## Searching among crystals that contain indium for a chosen minimum direct gap

This search covers 12 crystals that contain indium. The aim is a minimum direct gap of 1.67 eV, within 0.10 eV, calculated with r2SCAN in VASP, one crystal after another. Before these calculations, another method, LDA, relaxes the crystal structures. Known beforehand for all candidates, the mean atomic mass is:

```json
[
  {"candidate": "MgGaInO4 (R3m)", "mean atomic mass (u)": 39.0},
  {"candidate": "Al2InBSb4 (Pm)", "mean atomic mass (u)": 83.3},
  {"candidate": "Al5InSb6 (P31m)", "mean atomic mass (u)": 81.7},
  {"candidate": "Ga2InSb3 (Imm2)", "mean atomic mass (u)": 103.3},
  {"candidate": "AlInO3 (C2/m)", "mean atomic mass (u)": 38.0},
  {"candidate": "Sc2InN3 (I4/mmm)", "mean atomic mass (u)": 41.1},
  {"candidate": "GaIn2As3 (Imm2)", "mean atomic mass (u)": 87.4},
  {"candidate": "Y6ScInN8 (C2/m)", "mean atomic mass (u)": 50.3},
  {"candidate": "GaIn2AsP2 (Imm2)", "mean atomic mass (u)": 72.7},
  {"candidate": "Y2Sc2InN5 (C2/m)", "mean atomic mass (u)": 45.3},
  {"candidate": "Al2InN3 (P3m1)", "mean atomic mass (u)": 35.1},
  {"candidate": "MgIn2GeO6 (P-6m2)", "mean atomic mass (u)": 42.3}
]
```

Within crystals that contain indium, earlier results show that a higher mean atomic mass mostly means a smaller minimum direct gap. The search relies on this rule for these crystals only. We start with Ga2InSb3 and get 0.43 eV. The result lies below the target. Next is GaIn2AsP2, whose mean atomic mass is lower (72.7 u), and it yields 1.19 eV. The linear estimate from the last two results points to a mean atomic mass near 53.4 u. The closest remaining candidate is Y6ScInN8, at 50.3 u. Result: 1.08 eV. This does not fit the rule of thumb: Y6ScInN8 lands further from the target. Other things besides the mean atomic mass matter, so we keep searching. We need a higher value and turn to Al2InN3, with a lower mean atomic mass of 35.1 u. It returns 1.70 eV. That matches 1.67 eV, and the search ends with this crystal after four runs.